The Debye temperature of KCl (rock salt) should come to 236.20 K, within 4.00 K. The share of Cl replaced by H that achieves this is sought with PBEsol in Quantum ESPRESSO. At 0, 25, 50, 75 and 100 % a run is possible, and at no other setting.

At 25 %, the first result is 251.26 K.

That is too high. One run cannot show which way to go, so a second one follows at 0 %. It gives 236.96 K. Here the search ends, since the result is within the tolerance.